### Crystals of space group C2/m that contain silicon screened by density

Starting from 11 crystals of space group C2/m that contain silicon, candidates were calculated one by one with vdW-DF-C09 in SIESTA to find one with a density of 4.24 g/cm³, within 0.10 g/cm³. Each candidate's mean atomic mass was known beforehand, as listed here.

| candidate | mean atomic mass (u) |
|---|---|
| SiGePb2O8 | 54 |
| Zr2SiGeO8 | 34 |
| Si3SnO8 | 28 |
| Si3CO8 | 19 |
| Si3GeO8 | 24 |
| ZrSi3O8 | 25 |
| CoNi3Si8 | 38 |
| SiGeSn2O8 | 39 |
| Hf2SiGeO8 | 49 |
| BaSi2 | 64 |
| TiSi3O8 | 22 |

In earlier results for crystals of space group C2/m that contain silicon, those with a higher mean atomic mass mostly also had a higher density, and this trend guided the search. The first calculation, for Si3GeO8, gave a density of 4.71 g/cm³. Since the value was too high, Si3CO8 was calculated next, as its mean atomic mass of 19 u was lower. The result was 4.04 g/cm³. From the last two results, a straight line pointed to a mean atomic mass of about 20 u. The remaining crystal closest to this was TiSi3O8, with 22 u. Its result was 4.21 g/cm³. With this, the crystal matching 4.24 g/cm³ had been found, after three runs.